Goal: find the strain along [010] under uniaxial stress that brings the mean nearest-neighbour distance of Fe2NiPt (P2/m) to 2.599 Å, give or take 0.001 Å. Method: PBE, code: the unnamed code. Only -1.5, 0, +1.5 and +3 % are available as settings for a run.

Our first setting is 0 %. It gives 2.602 Å. Too high, but one point says nothing about the direction. A second run at -1.5 % gives 2.604 Å. The last step went the wrong way, so we go to the other side, to +3 %. It gives 2.596 Å. From the last two runs, a straight line predicts the target at roughly +1.3 %. The nearest setting on offer is +1.5 %. It yields 2.599 Å. This is close enough to the target of 2.599 Å, and the search stops after four runs.